PBE calculations in VASP, one candidate at a time, are used to find which of 10 crystals that contain magnesium has a band gap of 5.935 eV to within 0.200 eV. Known mean nearest-neighbour distances of the candidates, from earlier calculations:

| candidate | structure | mean nearest-neighbour distance (Å) |
|---|---|---|
| MgZn3Te4 | Pmm2 | 2.69 |
| MgSiO3 | R-3 | 1.83 |
| Mg3ZnS4 | P-43m | 2.41 |
| MgZnAl4O8 | F-43m | 1.94 |
| BaMgCl2F2 | Cm | 2.28 |
| Mg3Hg3As2P | P-6 | 2.80 |
| Mg2GeSn2O8 | C2/m | 1.98 |
| CaMgGe | half-Heusler | 2.94 |
| LiMgBi | half-Heusler | 2.84 |
| MgMnO2 | R3m | 2.02 |

For crystals that contain magnesium, earlier results link mean nearest-neighbour distance and band gap: where the mean nearest-neighbour distance is larger, the band gap is mostly smaller. This sets the order of the search.

The first candidate is LiMgBi. Its band gap comes out as 0.000 eV. To bring the value up, MgSiO3 is chosen for its smaller mean nearest-neighbour distance (1.83 Å). Result: 5.810 eV. That is within the tolerance around the target of 5.935 eV, so this crystal is the answer. The search took two runs.